### Tuning the minimum direct gap of GaCuSe2 (I-42d) by biaxial strain in the (001) plane

Target: a minimum direct gap of 0.450 eV for GaCuSe2 (I-42d), within 0.009 eV. Calculations with PBEsol+U in VASP 6.6.1 search over biaxial strain in the (001) plane. Structures were relaxed beforehand with PBE. The search is limited to runs at -1.5, 0, +1.5 and +3 %.

Run one: 0 %, with 0.514 eV. Too high so far. With a single run the direction is unknown, so +3 % is tried next: 0.385 eV.

A linear estimate from the last two runs puts the target near +1.5 %. The closest setting, +1.5 %, yields 0.445 eV. That meets the target of 0.450 eV within tolerance. The search stops here, after three runs.

Every run described, listed in order:

\begin{tabular}{lr}
\hline
strain (\%) & minimum direct gap (eV) \\
\hline
0 & 0.514 \\
3 & 0.385 \\
1.5 & 0.445 \\
\hline
\end{tabular}